**Worked example: a target volume per atom among crystals of three elements**

Which of these 10 crystals of three elements reaches a volume per atom of 11.11 Å³, within 0.60 Å³? Candidates are calculated singly with LDA in Quantum ESPRESSO 7.5. Each candidate's mean atomic mass is available from the start:

```
candidate,structure,mean atomic mass (u)
Co2CuS4,spinel,44.24
MnCo2O4,spinel,33.83
SiGeO4,Pmn2_1,27.45
GaAlP2,P3m1,39.66
GaAgTe2,I-42d,108.20
AgIrO3,Fd-3m,69.62
Si3GeC4,P-43m,25.62
In2Ge2O7,Fd-3m,44.26
Na3FeO4,Pmn2_1,23.60
Sn3SeS2,P-3m1,83.20
```

Earlier results for crystals of three elements show that a higher mean atomic mass mostly goes with a larger volume per atom. This guides the choice.

The search begins with SiGeO4, giving 8.42 Å³.

To bring the value up, we choose a higher mean atomic mass. GaAlP2 has 39.66 u and gives 19.80 Å³.

Linear estimate from the last two results: a mean atomic mass of about 30.34 u. The closest remaining candidate is MnCo2O4, at 33.83 u. It gives 9.08 Å³.

The results so far and the rule guiding the search place the mean atomic mass of the wanted crystal between 33.83 u and 39.66 u. No untried candidate lies in this range, so the search ends without a match. The closest result was that of MnCo2O4, at 9.08 Å³.